Which share of Se replaced by S gives Ga2TeSe (single layer) a mean nearest-neighbour distance of 2.504 Å, within 0.002 Å? We address this with r2SCAN calculations in VASP 6.6.1. Calculations are available only at 0, 33.3, 66.7 and 100 %.

We begin with 100 %, which gives 2.470 Å. A value that is too low results from the first, extreme setting. Only the settings on one side stay in play. 33.3 % follows and gives 2.485 Å.

The direction is correct and the distance is not yet sufficient. A run at 0 % returns 2.504 Å. This agrees with the target within the tolerance, and the search ends.